Finding the share of Al replaced by Ga that gives AlAs (rock salt) a target density

The question here is at which share of Al replaced by Ga the density of AlAs (rock salt) reaches 5.10 g/cm³, within 0.09 g/cm³, and we answer it with SCAN calculations in VASP. Only the settings 0, 25, 50, 75 and 100 % are available for runs, so the search is limited to these.

A first run at 0 % comes out at 4.67 g/cm³. Since the extreme setting we began with gave a value that was too low, the search could only proceed in one direction. Running 25 % next gave 5.10 g/cm³. That is close enough to the target of 5.10 g/cm³, and no further runs are needed.